To find the pressure at which NaN3 (R-3m) has a lattice parameter a of 3.271 Å (within 0.020 Å), I ran PET-OMAD-S calculations in UPET. Runs are restricted to the following settings: 0, 2.5, 5, 7.5 and 10 GPa.

Starting at 0 GPa, the result is 3.647 Å. So far the value is too high. The next setting follows from the fact that pressure usually shortens the lattice parameters, which points to 5 GPa. Its result is 3.371 Å. From the last two runs, a linear estimate lands at about 6.8 GPa. At 7.5 GPa, the closest setting available, the result is 3.283 Å. The value is acceptably close to 3.271 Å, so no further runs are needed.